Which biaxial strain in the (001) plane gives BN (zinc blende) a minimum optical phonon frequency of 1063.5 cm⁻¹, to a tolerance of 4.0 cm⁻¹? Runs with PBE+D4 in VASP settle the question. Results can be obtained at -2, -1, +1 and +2 % and at no other setting.

At −2 %, the starting point, the result is 1075.5 cm⁻¹. At the extreme setting used first, the value was too high. This leaves only the settings on one side to be tried. The run at +1 % gives 1023.9 cm⁻¹. A straight line through the last two runs reaches the target at about −1.3 %. The nearest available setting, −1 %, gives 1061.1 cm⁻¹. The result meets the target within the tolerance, and the search stops here, after three runs.